## Dependence of the electron affinity of InSe (single layer) on biaxial strain in its plane

Target: electron affinity of InSe (single layer) equal to 3.718 eV ± 0.008 eV, varying the biaxial strain in its plane. Method: r2SCAN, run in VASP 6.6.1. The set of permitted settings is restricted to 0, +1, +2 and +3 %.

Run 1: at 0 %, result 3.615 eV. With +2 %, the next run gives 3.695 eV. This setting was chosen because the first run, made at the outermost available setting, gave a value below the target, which leaves settings on one side only.

From the last two runs a linear estimate gives about +2.6 %, so the next run is at +3 %, the nearest setting to it. It returns 3.736 eV. The search ends without a setting within the tolerance. The neighbouring settings +2 % and +3 % give results on either side of 3.718 eV. The nearest result is that of +3 %, 3.736 eV. A straight line between the two results gives the target at approximately +2.6 %.